The question is at which biaxial strain in the (001) plane the volume per atom of BaPtGe (P2_13) reaches 26.679 Å³, within 0.020 Å³. Calculations with PET-OMat-S in UPET answer it. No runs can be made at settings other than -3, -2, -1 and 0 %.

The first setting is -1 %. It yields 26.812 Å³.

The last result was too high. It follows from physics that stretching a crystal usually gives it more volume. The search accordingly proceeds to -2 %. The run gives 26.689 Å³. The target of 26.679 Å³ is met within the tolerance. The search stops here.